This search asks which of 15 crystals that contain tantalum has a band gap of 6.3 eV, within 0.2 eV. We calculate the band gap with HSE06 in VASP, one candidate at a time. A prior relaxation with r2SCAN provides the crystal structures for these calculations. The table below lists the mean atomic mass of each candidate, which is already known.

| candidate | structure | mean atomic mass (u) |
|---|---|---|
| TaSbO5 | P2/m | 54.7 |
| NaLiTa2O6 | R3 | 48.8 |
| TaNbAg2O6 | R-3 | 58.6 |
| La3YTa2Nb2O16 | C2 | 54.6 |
| TaB2 | P6/mmm | 67.5 |
| TiTaSn2O6 | Fm-3m | 56.2 |
| TiTaPb2O6 | P4/mmm | 73.9 |
| KTaO2 | P6_3/mmc | 63.0 |
| Ta2PdO6 | P-42_1m | 62.7 |
| TaNbAsP | Pm | 94.9 |
| TaNb2N3 | P-6m2 | 68.1 |
| LuTaO4 | P2/c | 70.0 |
| TaSN | P2_1/c | 75.7 |
| Ta2Al3Cu | R-3m | 84.4 |
| TaNbN2 | P-3m1 | 75.5 |

In earlier results, crystals that contain tantalum whose mean atomic mass is higher mostly show a band gap that is smaller. The choice of candidates relies on this.

LuTaO4 comes first and gives a band gap of 5.7 eV. To raise the value, the next candidate is TaB2, with a lower mean atomic mass of 67.5 u. It gives 0.0 eV. The result for TaB2 moves away from the target, against the rule of thumb, so the mean atomic mass is not all that counts. Since the value is too low, we move to a lower mean atomic mass and calculate NaLiTa2O6 (48.8 u), which yields 6.2 eV. This is the crystal the search looks for, so the search stops.